At which biaxial strain in the (001) plane does AlAs (zinc blende) have a volume per atom of 22.7 Å³, within 0.1 Å³? To find out, we run PBE+D3 calculations in SIESTA at several settings. Calculations are available only at -3, -2, -1 and 0 %, so the answer has to be chosen from among these settings.

The first run, at -2 %, gives 23.0 Å³. As the value we have is too high, we use the fact that stretching a crystal usually gives it more volume to decide where to go next. This points to -3 %, for which the calculation gives 22.7 Å³. With this result inside the tolerance, the search is finished.